Candidates from a set of 10 crystals that contain gallium are calculated in turn, with PET-OMAD-S in UPET 0.3.1, until one has a maximum zone-centre phonon frequency without LO shift within 20.0 cm⁻¹ of 703.0 cm⁻¹. Earlier calculations provide the following volume per atom for the candidates.

| candidate | structure | volume per atom (Å³) |
|---|---|---|
| YAl2GaN4 | C2/m | 10.1 |
| Ga4SbAs2P3 | Cm | 22.7 |
| GaIn2BAs4 | I-4 | 22.4 |
| Al3GaSbAs3 | Cm | 24.2 |
| GaCuTeS | I2_12_12_1 | 22.3 |
| ZrHfGa | Ima2 | 19.4 |
| AlGa2BN4 | P3m1 | 9.8 |
| Sc4GaN5 | I4/mmm | 10.9 |
| LiGaC | P6_3/mmc | 12.3 |
| Ga2PN | P4/mmm | 13.2 |

Among crystals that contain gallium, a larger volume per atom has mostly gone with a lower maximum zone-centre phonon frequency without LO shift in earlier results. The choice of candidates follows this.

Starting with LiGaC, the result is 658.6 cm⁻¹. To raise the value, a candidate with a smaller volume per atom is taken: Sc4GaN5, at 10.9 Å³. The result is 701.8 cm⁻¹. This is the crystal sought. The search ends after two runs.